Among 13 crystals of two elements, one with a minimum direct gap of 5.7 eV (tolerance 0.2 eV) is sought. Candidates are calculated one by one using HSEsol in VASP. Relaxation of the structures had been done separately with PBEsol. Candidates and their known mean atomic masses:

```
candidate	structure	mean atomic mass (u)
TiO2	Fd-3m	26.6
SiS2	I-42d	30.7
HfO2	fluorite	70.2
OsAs2	Pnnm	113.4
Na2O	Pn-3m	20.7
Sc2O3	P-3m1	27.6
NaH	rock salt	12.0
SiO2	C222_1	20.0
GeO2	Pbcn	34.9
AlN	WC type	20.5
NbN	I4_1md	53.5
RuAs2	Pnnm	83.6
CO2	P6_222	14.7
```

Among crystals of two elements, a higher mean atomic mass has mostly gone with a smaller minimum direct gap in earlier results, and the search uses this to choose the next candidate.

1. GeO2 is calculated first and gives 3.8 eV.
2. Too low. Moving to a lower mean atomic mass, NaH (12.0 u) is calculated and yields 5.7 eV.

The search ends here with this crystal. Total: two runs.